Selection by formation energy within a set of crystals of space group Amm2

To determine which of 10 crystals of space group Amm2 has a formation energy of -2.88 eV/atom (tolerance 0.10 eV/atom), successive PBEsol calculations were performed in SIESTA 5.4.2, one candidate at a time. Values of mean nearest-neighbour distance for each candidate, taken from earlier calculations, are listed below.

```
candidate	mean nearest-neighbour distance (Å)
GaIn3Sb3P	2.622
Rb2KTa3B2O12	1.851
Zr2HfTiN2	2.167
Cs4Ba5Na3	4.120
BaSrTa2O6	2.162
ScPb2BiO6	2.147
Ba2Zr4SnPbO12	2.168
Cu4AgAu3Sn4	2.677
GaIn3Sb3As	2.666
GaIn3Sb3N	2.428
```

Earlier data for crystals of space group Amm2 suggest that the mean nearest-neighbour distance and the formation energy vary together: where the mean nearest-neighbour distance is larger, the formation energy is mostly higher as well. The choice of candidates followed this pattern.

GaIn3Sb3P was calculated first, with a formation energy of -0.10 eV/atom. Since the value was too high, ScPb2BiO6 was calculated next, its mean nearest-neighbour distance of 2.147 Å being smaller. The result was -1.64 eV/atom. With the result above the target, the search moved to Rb2KTa3B2O12, whose mean nearest-neighbour distance is smaller at 1.851 Å, and obtained -2.79 eV/atom. As the value lies within the tolerance, this is the crystal sought, found after three runs.